To find at which biaxial strain in the (010) plane the strain normal to the plane of AlIn2SbAs2 (Imm2) comes to -1.3 %, within 0.2 %, we ran calculations with PET-OMat-S in UPET. Only the settings -2.4, -1.2, +1.2 and +2.4 % can be used for the calculations.

The search begins at -1.2 %. The result is 0.8 %. With the result too high, the choice of the next setting follows from the fact that a crystal that is stretched in a plane usually gets thinner across it. Running +2.4 % gives -1.4 %. That result is close enough to -1.3 %, and the search stops. Interpolation between the runs puts the exact value of -1.3 % at about +2.24 %.